The aim is to find which of 12 crystals of space group P-43m has a volume per atom of 14.80 Å³, within 0.60 Å³. The volume per atom is calculated with CHGNet 0.3.0 in the chgnet package, one candidate at a time. Each candidate's mean atomic mass is already available, as listed below.

| candidate | mean atomic mass (u) |
|---|---|
| Ta3SiC4 | 77 |
| Ga4SbN3 | 55 |
| AlB3Sb4 | 68 |
| Mg3ZnS4 | 33 |
| ZnCd3S4 | 66 |
| Ge7C | 65 |
| Ge5Sn3 | 90 |
| Ga3AlN4 | 37 |
| ZnCd3Se4 | 90 |
| Ga4AsN3 | 49 |
| ZnCd3Te4 | 114 |
| Ga4PN3 | 44 |

Among crystals of space group P-43m, a higher mean atomic mass has mostly gone with a larger volume per atom in earlier results. The search uses this as a guide. The search begins with ZnCd3Te4, at 34.55 Å³. Too high, so we move to a lower mean atomic mass: Ga4AsN3, with 49 u, gives 14.77 Å³. This lies within tolerance, so this crystal is the one sought.